# The strain normal to the plane of AuSn (NiAs type) as a function of biaxial strain in the (0001) plane

We look for the biaxial strain in the (0001) plane at which the strain normal to the plane of AuSn (NiAs type) reaches -0.794 %, within 0.100 %, using HSE06 in VASP 6.6.1. Any run has to use one of -2, -1, +1 and +2 %.

Starting at +1 %, the calculation yields -0.552 %.
It is known that a crystal that is stretched in a plane usually gets thinner across it. As the current value is too high, the search moves to +2 % and obtains -1.077 %.
No setting reaches the target. +1 % and +2 % are neighbours, and -0.794 % lies between their results, yet neither falls within the tolerance. The closest is +1 %, with -0.552 %, and a straight line between the two results meets the target at about +1.5 %.